## Looking for the right density among crystals that contain tin

There are 11 crystals that contain tin to choose from, and the target is a density of 7.99 g/cm³, within 0.20 g/cm³. Each candidate gets its own MACE-MPA-0 calculation in MACE. Each candidate comes with a known mean atomic mass, shown in the following table.

| candidate | structure | mean atomic mass (u) |
|---|---|---|
| SnPb3Se4 | P4/mmm | 132.0 |
| Ge2Sn3O10 | Cmmm | 44.1 |
| MgSn2PbO6 | R3 | 56.5 |
| ZrSnO3 | cubic perovskite | 51.6 |
| GaIn10Sn | C2 | 111.4 |
| Li2Sn2O5 | Ccc2 | 36.8 |
| Si5SnC6 | P31m | 27.6 |
| La8SnPb5 | I-4 | 161.9 |
| Na4TiSnO6 | C2 | 29.5 |
| ZrHfSnO6 | P3m1 | 53.8 |
| Si3Ge2Sn2C3 | P3m1 | 50.3 |

Previous results offer a hint for crystals that contain tin: where the mean atomic mass is higher, the density is mostly higher too.

First up is ZrSnO3, with a result of 5.83 g/cm³. Below the target, then. Next in line is SnPb3Se4, chosen for its higher mean atomic mass of 132.0 u, and it gives 7.41 g/cm³. Going by a straight line through the last two results, the target should sit at a mean atomic mass of about 161.5 u. Next comes La8SnPb5 (161.9 u), giving 7.81 g/cm³. This crystal fits, and the search ends here.